This report covers a search among 11 crystals of space group R3m for a basal-plane lattice thermal conductivity at 300 K of 4 W/(m K) within 1 W/(m K). Each candidate is calculated separately with PBEsol in the unnamed code. Table of transverse speeds of sound for all candidates, taken from earlier calculations:

```
candidate    transverse speed of sound (km/s)
AlIn4As2P3                              2.571
CuGeAsSe                                2.238
AlGa4As2P3                              3.324
In7As6P                                 2.216
CuGeAsTe                                1.797
Cd5Te2Se2S                              1.611
CuGeAsS                                 2.649
Al7Sb2As2P3                             3.313
Al5Sb3P2                                3.024
In5SbAsP3                               2.256
Zn5Cd2S7                                2.486
```

Guiding rule, from earlier results for crystals of space group R3m: the transverse speed of sound and the basal-plane lattice thermal conductivity at 300 K mostly rise together, so a higher transverse speed of sound points to a higher basal-plane lattice thermal conductivity at 300 K.

Starting with CuGeAsS, the calculated basal-plane lattice thermal conductivity at 300 K is 19 W/(m K). The result is too high. Cd5Te2Se2S, with a lower transverse speed of sound (1.611 km/s), follows and gives 4 W/(m K). The value agrees with 4 W/(m K) within tolerance, which identifies this crystal as the one being searched for.